This search looks for the biaxial strain in the (001) plane that gives TaWMo2 (P2/m) a volume per atom of 16.596 Å³. The tolerance is 0.040 Å³. Each run uses PBE in VASP 6.6.1. Only -2, -1, 0, +1 and +2 % can be used. Other settings are not available for runs.

A first calculation at 0 % gives 16.413 Å³. The value so far is too low. It is known that stretching a crystal usually gives it more volume. The next setting is therefore +2 %. It gives 16.784 Å³. The last two runs define a straight line. It meets the target near +1.0 %. The run is made at +1 %, the nearest setting, and gives 16.596 Å³. This is within the tolerance. The search ends.

The runs above are summarized in the table below. They are listed in the sequence in which they were run.

| strain (%) | volume per atom (Å³) |
|---|---|
| 0 | 16.413 |
| 2 | 16.784 |
| 1 | 16.596 |